Target for Al2AsP (P-4m2): a minimum direct gap of 1.23 eV, within 0.02 eV. I change the biaxial strain in the (001) plane and calculate each setting with RPBE in ABINIT. My runs have to be done at one of 0, +1.5, +3 and +4.5 %.

Starting at 0 %, I get 1.61 eV. My starting point was already at the end of the range, and the result there was too high. That leaves only one direction to go, so the next run was +1.5 %, which gave 1.51 eV. A straight line through the last two runs reaches the target at about +5.7 %. The nearest setting available is +4.5 %, which gives 1.24 eV. Close enough to 1.23 eV. Search done.